The aim of this numerical experiment is to find, among 11 crystals of the NiAs type, one whose mean nearest-neighbour distance is 2.7806 Å within 0.0200 Å. The mean nearest-neighbour distance is calculated with PBE+D3(BJ) in Quantum ESPRESSO 7.5, one candidate at a time. Already available for every candidate is the mean atomic mass, listed in the following table.

| candidate | mean atomic mass (u) |
|---|---|
| AuHg | 198.78 |
| CuSe | 71.26 |
| BiSe | 143.98 |
| PbO | 111.60 |
| BaO | 76.66 |
| InSe | 96.90 |
| InS | 73.44 |
| CdS | 72.23 |
| AuSn | 157.84 |
| SrO | 51.81 |
| MgTe | 75.95 |

Among crystals of the NiAs type, a higher mean atomic mass has in earlier results mostly gone together with a larger mean nearest-neighbour distance. The search uses this to decide which candidate to try.

1. The search starts with CuSe, whose mean nearest-neighbour distance is calculated to be 2.5554 Å.
2. To raise the value toward the target, a crystal with a higher mean atomic mass is chosen next: BiSe, at 143.98 u, which gives 3.0490 Å.
3. From the last two results on a straight line, the target lies at about 104.44 u in mean atomic mass. The run on PbO (111.60 u) gives 2.6006 Å.

In total, three runs were carried out, and the search ends without locating the wanted crystal. From the trend in the results and the guiding rule, its mean atomic mass ought to lie between 111.60 u and 143.98 u, but the remaining candidates all fall outside this window. The nearest value found belongs to PbO and amounts to 2.6006 Å.